I was looking for one among 8 crystals of space group P3m1 with an effective hole mass of 0.184 mₑ, to within 0.040 mₑ. Each candidate was calculated in turn in VASP using PBE. Values of band gap for all candidates were available from earlier calculations, as follows:

```
candidate   band gap (eV)
Zn2CdTeSe2            0.4
Zn2GeO3               0.7
Mg6Te2SeS3            1.4
Mg5Zn3SeS7            2.0
Al2Ga3InP6            1.1
ScCuS2                0.9
Mg2PbSeS2             1.6
MnCdTe2               0.4
```

For crystals of space group P3m1, a larger band gap had mostly gone with a larger effective hole mass in earlier results. I chose candidates with that in mind.

1. My first pick was Zn2GeO3, with a result of 1.985 mₑ.
2. That was too high, so I took a crystal with a smaller band gap next: Zn2CdTeSe2, with a band gap of 0.4 eV. It gave 0.163 mₑ.

The result was within the tolerance, so the search among the crystals ended here after two runs.